### Selection of a crystal from films with (001) faces that contain cobalt by its work function

Target: a work function of 3.803 eV, within 0.040 eV. Candidates: 14 films with (001) faces that contain cobalt. Each is calculated in turn with r2SCAN in the unnamed plane-wave code. Input data: the mean nearest-neighbour distance of each candidate, from earlier calculations.

```
candidate      crystal structure                     film  mean nearest-neighbour distance (Å)
CoNiSiGe(001)             P2_1/m                    5.9 Å                               2.2499
FeCo4Ni4(001)             I4/mmm                    3.5 Å                               2.4064
CoRuMoB4(001)                  –  12 Å, Ru at the surface                               1.9595
AlCo(001)                  P2_13                    9.2 Å                               2.3630
Co2PtSi6(001)               Immm                    5.8 Å                               2.2725
CoB(001)                    Pnma                    7.8 Å                               1.8950
HfCo4Ge6(001)              I-42m                    4.3 Å                               2.3848
Al2Co(001)                I4/mmm                    4.1 Å                               2.4913
CoP2(001)                 P2_1/c                   10.2 Å                               2.1595
CoNiSi2(001)                P2_1                   17.9 Å                               2.2976
Co2MoB4(001)                Immm                   12.3 Å                               1.9238
CoNi4Si5(001)                  –  14 Å, Co at the surface                               2.2517
Al2CoNi(001)                P2_1                    4.6 Å                               2.3402
CoIrSiGe(001)               P2_1                   14.1 Å                               2.3317
```

Among films with (001) faces that contain cobalt, a larger mean nearest-neighbour distance mostly goes with a smaller work function. Earlier results show this. The search uses it as a guide.

The first calculation is for FeCo4Ni4(001). The result is 4.638 eV.

Too high. The next pick is Al2Co(001), whose mean nearest-neighbour distance is larger, at 2.4913 Å. It gives 3.820 eV.

The tolerance is met. This crystal is the result of the search.